## Among crystals of space group Amm2 that contain germanium: a crystal with a target density

The search is among 11 crystals of space group Amm2 that contain germanium. The target is a density of 15.680 g/cm³, within 0.400 g/cm³. Calculations are made singly, with PBE in VASP 6.6.1. The candidates are listed below, with their known mean atomic mass.

```
candidate,mean atomic mass (u)
CrWSi2Ge2,73
ZrHfCo4Si3Ge,66
ZrNbGe2O6,43
Si4GeC3,28
Pd2Pt4Ge3,135
PtWGe,151
Ti2TaCo3Ge3,75
Si8GeSn6C,64
Pd5IrSi2Ge,95
ZrHfCo4SiGe3,75
HfTiGe2,93
```

For crystals of space group Amm2 that contain germanium, earlier results indicate that mean atomic mass and density mostly rise together. The candidates are chosen with this in mind.

For CrWSi2Ge2, taken first, a density of 8.728 g/cm³ is found.

Too low a value is found. Next comes PtWGe, whose mean atomic mass is higher, at 151 u. The result is 15.511 g/cm³.

This crystal is accordingly the one looked for, and no further crystals are examined.